For Zn2SiGeSe6 (R3), the strain along [0001] under uniaxial stress giving a density of 5.13 g/cm³ within 0.01 g/cm³ is located by calculations with rVV10 in the unnamed plane-wave code. Runs can be performed at -1.5, -0.75, 0, +0.75 and +1.5 %, and at no other setting.

The first run, at -0.75 %, gives 5.10 g/cm³. It is known that stretching a crystal usually lowers its density. As the value was too low, the search moved to -1.5 %, and the result was 5.13 g/cm³. This meets the target within the tolerance. In total, two runs were needed.